PbF2 (fluorite): setting the strain normal to the plane by biaxial strain in the (111) plane

The question is which biaxial strain in the (111) plane brings the strain normal to the plane of PbF2 (fluorite) to -1.742 %, within 0.300 %. Calculations with LAK in VASP answer it. Runs are possible only at -3, -1.5, +1.5 and +3 %.

The first run, at -3 %, gives 3.535 %.

The value so far is too high. It is known that a crystal that is stretched in a plane usually gets thinner across it. This points to +1.5 %. The run there gave -1.657 %.

This is within the tolerance. The search ends.